## Target lattice parameter a of Ti3Co3Si2Ge (P-6) reached through the share of Co replaced by Ni

Calculations with PBEsol in GPAW 26.7.0 are used to find the share of Co replaced by Ni at which Ti3Co3Si2Ge (P-6) has a lattice parameter a of 6.053 Å, to within 0.004 Å. No settings other than 0, 33.3, 66.7 and 100 % were considered in the runs.

A first run at 0 % gives 6.025 Å. Since the value at the extreme setting was already too low, the search is limited to the settings on one side. 33.3 % is tried next and gives 6.054 Å. This result lies within the tolerance, so no further runs are made.